## Ge (P4_32_12): extinction coefficient at 193 nm against biaxial strain in the (100) plane

Which biaxial strain in the (100) plane brings the extinction coefficient at 193 nm of Ge (P4_32_12) to 2.623? We accept results within 0.008. Each run is done with VASP at the HSE06 level. Only the settings -1.5, 0, +1.5 and +3 % are available for runs.

Starting point: -1.5 %. This gives 2.747. The opening run used one end of the settings. Its value is above what we want. Only the settings on one side can help now. With +1.5 %, the result is 2.622. The result falls within the tolerance. The search is done, with two runs in total. Interpolated between the runs, the setting for exactly 2.623 is about +1.48 %.